## Search over biaxial strain in the (001) plane for the wanted volume per atom of HfCoNiSi2 (Cccm)

We want the biaxial strain in the (001) plane at which the volume per atom of HfCoNiSi2 (Cccm) comes to 13.28 Å³, give or take 0.03 Å³, and we are finding it with PBEsol in VASP 6.6.1. The available settings are -1.2, 0, +1.2 and +2.4 %, and nothing in between can be run.

We started at -1.2 % and got 12.88 Å³. Our current value is too low, and stretching a crystal usually gives it more volume. That tells us which side to search, so the next setting was 0 %, giving 13.08 Å³. Following a straight line through the last two runs, the target should be near +1.2 %. At +1.2 %, the nearest setting available, we get 13.29 Å³. With that inside the tolerance, we can stop. The search used three runs altogether.